Calculations with PET-OMat-S in UPET are carried out at several values of the biaxial strain in the (001) plane until the mean nearest-neighbour distance of MgGeN2 (Pna2_1) lies within 0.001 Å of 1.935 Å. Results can be obtained at -1.5, -0.75, 0, +0.75 and +1.5 % and at no other setting.

A first run at 0 % gives 1.929 Å.

The value so far is too low. Since stretching a crystal usually moves its atoms apart, the next setting is +0.75 %, which gives 1.936 Å. This falls within the tolerance of the target, so the search ends.